## Screening of crystals that contain gold for a prescribed mean nearest-neighbour distance

The mean nearest-neighbour distance is calculated with PBE+D3(BJ) in Quantum ESPRESSO 7.5 for one candidate at a time, until one of 12 crystals that contain gold gives 2.335 Å within 0.030 Å.

The candidates are listed with their known mean atomic mass.

```
candidate    structure  mean atomic mass (u)
Zn3Au       Cu3Au type                    98
AlAuBr2Cl2          Cm                    76
AuSbSe2           P4mm                   119
Au2Hg6S3O         Pmm2                   142
AuO2              Cmcm                    76
AuHg3       Cu3Au type                   200
AuO2          fluorite                    76
Ga4Au4Se7S        P3m1                   103
AuSb2         fluorite                   147
Au2BrCl          I-4m2                   127
AuBr          I4_1/amd                   138
AlAuTeSe          Pmm2                   108
```

For crystals that contain gold, earlier calculations indicate that the mean nearest-neighbour distance is mostly larger where the mean atomic mass is higher. Candidates are selected with this in mind.

1. A mean nearest-neighbour distance of 2.938 Å is obtained for AuSb2, the first candidate.
2. Since the value is too high, AlAuBr2Cl2 is calculated next for its lower mean atomic mass of 76 u. The result is 2.361 Å.

The crystal sought is thus identified after two runs.